# Target density for Ga2InAs3 (P3m1) and the biaxial strain in the (10-10) plane that yields it

The density of Ga2InAs3 (P3m1) depends on the biaxial strain in the (10-10) plane. Which biaxial strain in the (10-10) plane gives 5.468 g/cm³, within 0.008 g/cm³? PBEsol calculations in the unnamed code are used to find out. Runs are available only at -0.8, 0, +0.8 and +1.6 %.

Starting at 0 % gives 5.412 g/cm³. The value so far is too low. Since stretching a crystal usually lowers its density, the next setting is -0.8 %. It gives 5.468 g/cm³. That is close enough to 5.468 g/cm³. Search done after two runs.